## Which biaxial strain in the (0001) plane gives MgAl2SiO6 (P-3m1) the wanted minimum direct gap

Here I determine the biaxial strain in the (0001) plane at which MgAl2SiO6 (P-3m1) reaches a minimum direct gap of 3.88 eV, within 0.10 eV, by calculation with r2SCAN0 in VASP. Before these calculations, I relaxed the crystal structures with PBE+D3(BJ). Only the following settings can be computed: -3, -1.5, 0, +1.5 and +3 %.

My first calculation is at 0 %, and the result is 4.36 eV. Too high. I need a second run to see which way to move, and at -3 % I obtain 5.37 eV.

The straight line through the last two runs crosses the target at about +1.4 %. I therefore calculate at +1.5 %, the nearest setting, which yields 3.87 eV. I am now within the tolerance of the target and stop after three runs.